The aim is to find the pressure for which InBiTeS2 (Imm2) has a volume per atom of 32.6 Å³, to within 0.7 Å³. Calculations with PBE, carried out in the unnamed plane-wave code, serve this purpose. The set of permitted settings comprises 0, 1, 2 and 4 GPa and nothing beyond these.

At 0 GPa, the first run produces a value of 39.2 Å³.

It is known that pressure lowers the volume per atom. As the value at this stage is too high, the search proceeds to 2 GPa, which gives 30.6 Å³.

The results at 0 GPa and 2 GPa fall on either side of the target, so the search continues at 1 GPa, which lies between them. The value obtained is 34.0 Å³.

Between the neighbouring settings 1 GPa and 2 GPa the computed value passes through the target of 32.6 Å³, but neither calculation comes within the tolerance. The best available result is that of 1 GPa, at 34.0 Å³, while a linear estimate between the two places the target near 1.4 GPa.

All of the runs are collected below, in the sequence in which they were made.

```
pressure (GPa)	volume per atom (Å³)
0	39.2
2	30.6
1	34.0
```